At which strain along [110] under uniaxial stress does the maximum zone-centre phonon frequency without LO shift of GeO2 (rutile) reach 788.11 cm⁻¹, within 1.00 cm⁻¹? I answered this with PET-OMat-S calculations in UPET 0.3.1. The only settings available for runs are -0.75, 0, +0.75 and +1.5 %.

Starting at +1.5 %, I get 767.42 cm⁻¹. The next run uses 0 % and gives 780.45 cm⁻¹. I chose it because the first run, made at the extreme setting, gave a result that was too low, so only settings on one side were left. The linear estimate from the last two points is about -0.88 %. I ran the closest available setting, -0.75 %, and got 788.42 cm⁻¹. That is within the tolerance, so the search ends here.